For Co3PdSi8 (Cmmm), the share of Co replaced by Ir is varied until the lattice parameter a reaches 8.1252 Å within 0.0100 Å. Each run is a MACE-MPA-0 calculation in MACE. Results are available for 0, 33.3, 66.7 and 100 %, and nowhere in between.

Starting at 66.7 % gives a value of 8.0972 Å. This is too low, and one run does not show which way to go, so a second run follows at 0 %. It gives 7.6984 Å. The wrong way, then. A run on the opposite side, at 100 %, gives 8.1313 Å. This is within the tolerance, so the search ends here.